Task: tune the biaxial strain in the (001) plane until Mg5Cd2O7 (I4/mmm) has a density of 4.793 g/cm³, within 0.020 g/cm³. All runs are PBE in VASP 6.6.1. The available settings are limited to -3, -1.5, 0, +1.5 and +3 %, and the answer must be sought among these.

First run at 0 %: 4.921 g/cm³. With the value too high and knowing that stretching a crystal usually lowers its density, we step over to +3 %. That run gives 4.753 g/cm³. The target lies between the results at 0 % and +3 %, so next we tried +1.5 %, in between. It gives 4.838 g/cm³. Neither +1.5 % nor +3 % gets within the tolerance of the target, although 4.793 g/cm³ lies between their results and the two settings are neighbours. The nearer one is +3 %, with 4.753 g/cm³. A straight line through both results crosses 4.793 g/cm³ at about +2.3 %.

For the record, every run described so far is listed below in the order it was done.

```json
[
  {"strain (%)": 0, "density (g/cm³)": 4.921},
  {"strain (%)": 3, "density (g/cm³)": 4.753},
  {"strain (%)": 1.5, "density (g/cm³)": 4.838}
]
```